We seek a crystal among 11 films that contain phosphorus with an electron affinity of 3.44 eV, within 0.07 eV. The electron affinity is computed for one candidate at a time. The calculations use HSE06@PBE in GPAW. All structures had been relaxed with PBEsol before this step.

Earlier calculations give the band gap of each candidate. The table lists these values.

| candidate | crystal structure | film | band gap (eV) |
|---|---|---|---|
| Al4GaP5(100) | I-4 | 13.0 Å | 1.449 |
| AlGa4InAs2P4(010) | Cm | 5.9 Å | 0.713 |
| AlGa2P2N(100) | Imm2 | 7.2 Å | 1.292 |
| AlP(110) | zinc blende | 7.7 Å | 2.095 |
| Al2In3As2P3(010) | Cm | 6.1 Å | 1.117 |
| Al5As3P2(100) | Imm2 | 4.0 Å | 2.773 |
| Ga2InAs2P(100) | I-4m2 | 8.1 Å | 1.526 |
| BaSrPI(11-20) | R3m | 6.9 Å | 1.405 |
| Al5As4P(100) | I-4 | 4.5 Å | 1.275 |
| NaLaCd4P4(100) | P2/m | 21.0 Å | 1.546 |
| ZnSnP2(110) | I-42d | 4.0 Å | 1.839 |

For films that contain phosphorus, band gaps and electron affinities mostly move in opposite directions in earlier results. So a larger band gap points to a smaller electron affinity. The choice follows this rule.

The first calculation is for AlGa4InAs2P4(010). It yields 4.89 eV.

The value is too high. We choose Ga2InAs2P(100), whose band gap is larger, at 1.526 eV. It returns 3.74 eV.

Draw a straight line through the last two points. It meets the target near a band gap of 1.738 eV. ZnSnP2(110) is closest, at 1.839 eV, and yields 3.99 eV.

ZnSnP2(110) breaks the rule of thumb. Its result moved away from the target. The band gap does not settle the matter alone. We keep searching. We are above the target. We therefore move to a larger band gap. The candidate AlP(110) has 2.095 eV and gives 4.16 eV.

The value for AlP(110) moved further from the target. The tendency with band gap does not hold here. The search proceeds. To bring the value down, Al5As3P2(100) is taken next, since its band gap is larger (2.773 eV). The result is 3.47 eV.

This crystal meets the target of 3.44 eV. The search stops here.